Finding a crystal with a given formation energy among crystals that contain magnesium

The aim was to find, among 10 crystals that contain magnesium, a crystal with a formation energy of −1.63 eV/atom within 0.10 eV/atom. Calculations used optB86b-vdW in VASP, one candidate after another.

The candidates and their volume per atom, taken from earlier calculations, are given below.

```
candidate	volume per atom (Å³)
MgPb5Te3Se3 (P3m1)	38.693
BaMg2O3 (Immm)	13.246
Mg2ZnO3 (P-6m2)	11.284
MgZn2 (P6_3/mmc)	16.300
Y3Mg2Sn (P-3m1)	26.081
MgSi2GeN4 (I-4)	11.518
Mg3ZnO4 (Cmmm)	9.542
Mg2Ge3 (C2/m)	19.596
Na2MgSn (P6_3/mmc)	27.405
MgCd5Te3Se3 (P3m1)	31.625
```

Earlier results for crystals that contain magnesium show that those with a larger volume per atom mostly have a higher formation energy. We used this to guide the choice.

We began with MgSi2GeN4, which gives −0.80 eV/atom. The result exceeds the target. Mg3ZnO4, with its smaller volume per atom of 9.542 Å³, gives −2.61 eV/atom. A straight line through the last two results puts the target at a volume per atom of about 10.612 Å³. Of the remaining candidates, Mg2ZnO3 comes nearest (11.284 Å³). It gives −2.45 eV/atom. The search ended without a match. From the results so far and the search rule, the wanted crystal should have a volume per atom between 11.284 Å³ and 11.518 Å³. None of the untried candidates lies in this range. The closest result was that of Mg2ZnO3, with −2.45 eV/atom.